Sought is the one among 9 films that contain oxygen whose electron affinity equals 4.56 eV within 0.08 eV. Each candidate is calculated in turn with BLYP using SIESTA 5.4.2. Structural relaxation preceded the calculations and was done with r2SCAN. Known values of band gap, from earlier calculations, are collected in the table below for all candidates.

| candidate | crystal structure | film | band gap (eV) |
|---|---|---|---|
| LuVO4(110) | I4_1/amd | 10.0 Å | 2.712 |
| NaNbO3(11-20) | R3c | 8.2 Å | 2.853 |
| Au2O3(010) | Fdd2 | 12.8 Å | 0.271 |
| TaInO4(010) | P2/c | 11.6 Å | 3.126 |
| LaClO(100) | P4/nmm | 12.4 Å | 4.148 |
| TiO2(010) | Pbca | 13.8 Å | 2.297 |
| NaNO2(010) | Imm2 | 10.8 Å | 1.975 |
| Ta2O5(010) | Cmmm | 13.0 Å | 0.900 |
| In2O3(010) | Pbcn | 8.3 Å | 0.377 |

In earlier results for films that contain oxygen, those with a larger band gap were mostly the ones with a smaller electron affinity. This is used to pick the next candidate.

The first candidate is TiO2(010), with an electron affinity of 5.16 eV. Since the result is too high, the next candidate has a larger band gap. NaNbO3(11-20), with 2.853 eV, gives 3.93 eV. According to a straight line through the last two results, the target corresponds to a band gap near 2.568 eV. LuVO4(110), whose band gap of 2.712 eV is closest among those left, yields 4.52 eV. This is the crystal that was looked for, and the search ends here.